The task is to find the biaxial strain in the (001) plane at which the volume per atom of Al3InCd2O8 (Cm) reaches 11.944 Å³, within 0.030 Å³. MACE-MPA-0 calculations in MACE 0.3.16 provide the answer. The setup permits calculations at 0, +1.5, +3 and +4.5 % and at no other settings.

The first run, at 0 %, gives 11.765 Å³. The current result is too low, and stretching a crystal usually gives it more volume. The search therefore tries +3 % next and obtains 12.099 Å³. A linear estimate from the last two results points to roughly +1.6 %, so the next run goes to +1.5 %, the closest available setting, and returns 11.929 Å³. That result meets the tolerance, and the search ends after three runs.